Selecting from crystals of space group Pm by effective hole mass

Which of 8 crystals of space group Pm has an effective hole mass of 1.13 mₑ, within 0.04 mₑ? We calculate the effective hole mass candidate by candidate with AM05 in SIESTA. A relaxation with PBE precedes these calculations and fixes the structures.

The following table gives the band gap of the candidates, as obtained in earlier calculations.

| candidate | band gap (eV) |
|---|---|
| ZrSi5N8 | 2.45 |
| Al3SbAs2 | 0.96 |
| Si5PbN8 | 1.62 |
| Si5GeN8 | 3.83 |
| Al2GaBN4 | 3.27 |
| BeCd2HgTe4 | 0.67 |
| Al2Ga2AsP3 | 1.36 |
| HfSi5N8 | 2.74 |

Earlier results for crystals of space group Pm show that those with a larger band gap mostly have a larger effective hole mass. This guides the choice of the next candidate.

The first candidate is Al3SbAs2, and its effective hole mass comes out as 0.21 mₑ. Too low. Next comes HfSi5N8, with a larger band gap of 2.74 eV. We obtain 1.12 mₑ. The result lies within the tolerance. We take this crystal as the answer and end the search.